Among 8 crystals that contain arsenic, we look for an electronic permittivity of 8.3, give or take 0.2. The candidates are calculated one after another using PBE in VASP. Here is the minimum direct gap of each candidate, as found in earlier calculations.

| candidate | structure | minimum direct gap (eV) |
|---|---|---|
| CsAsH2O4 | P2_1 | 3.9 |
| CaMgAsI | Pmm2 | 1.3 |
| BaCaYAsO6 | F-43m | 3.4 |
| LaTiAsO6 | P312 | 2.6 |
| Si2As2O | Cmc2_1 | 1.4 |
| HfTl2As2S6 | P-3 | 1.9 |
| Al8AsP7 | Cm | 1.6 |
| Cs2AgAsCl6 | Fm-3m | 2.3 |

Earlier results for crystals that contain arsenic show that those with a larger minimum direct gap mostly have a lower electronic permittivity. We use this to guide the choice.

Our first calculation is for Si2As2O, and it gives an electronic permittivity of 8.6.

That is too high, so the next candidate should have a larger minimum direct gap: Al8AsP7, with 1.6 eV. It gives 8.3.

This is close enough, so the search ends with this crystal after two runs.